We look for the thickness of a film with (001) faces that brings the ionisation energy of MgGeO3 (C2/m) to 6.300 eV, within 0.010 eV, using PBE calculations in the unnamed code. Runs are possible only at the following settings: 5.7, 11.5, 17.2 and 22.9 Å.

The first run, at 17.2 Å, gives 6.263 eV. Since the value is too low and the direction is not yet known, the next run is at 22.9 Å. It gives 6.256 eV. Since the last step led away from the target, the search turns to 11.5 Å, which gives 6.295 eV. The result is close enough to 6.300 eV, and the search is complete after three runs.